# Biaxial strain in the (0001) plane as a control on the volume per atom of Mg3Hg2SeS4 (R3m)

For Mg3Hg2SeS4 (R3m), the question is which biaxial strain in the (0001) plane yields a volume per atom of 25.147 Å³ within 0.050 Å³. Calculations with PW91, carried out in SIESTA, provide the answer. No settings other than -2, -1, 0, +1 and +2 % were considered in the runs.

At +1 %, the initial run returns 25.640 Å³. The current value is too high, and the physics offers a clear guide here: stretching a crystal usually gives it more volume. Following this, the search turns to -1 %, where the value is 25.117 Å³. With the result now inside the tolerance, the search ends. It required two runs in all. Interpolated between the runs, the setting for exactly 25.147 Å³ is about -0.89 %.